This part of the work searches over biaxial strain in the (001) plane for K3Sb (Fm-3m) until its band gap matches 1.28 eV to within 0.01 eV, using r2SCAN calculations in VASP. Only 0, +1.2, +2.4 and +3.6 % are open to us as settings for the runs.

At +3.6 %, the starting point, the result is 1.17 eV. A value that is too low from the very end of the range narrows things down to one side. Our next run therefore used +2.4 %, and it returned 1.23 eV. A straight line through the last two runs reaches the target at about +1.4 %. The nearest setting we can use is +1.2 %, which gives 1.28 eV. This is close enough to the target of 1.28 eV, and we stop after three runs.